**Locating the strain along [001] under uniaxial stress at which Ba2TiSnO6 (P4/mmm) attains a required mean nearest-neighbour distance**

The aim here is to find the strain along [001] under uniaxial stress for which Ba2TiSnO6 (P4/mmm) has a mean nearest-neighbour distance of 2.1643 Å, to within 0.0008 Å. Calculations were carried out with the unnamed code at the r2SCAN level. Runs are available at -1.2, 0, +1.2 and +2.4 % and at no other settings.

Starting at 0 %, we obtain 2.1699 Å.

The value obtained so far is too high. Since stretching a crystal usually moves its atoms apart, the next run was made at -1.2 %, which gives 2.1645 Å. The search therefore ends at -1.2 %, with 2.1645 Å, after two runs.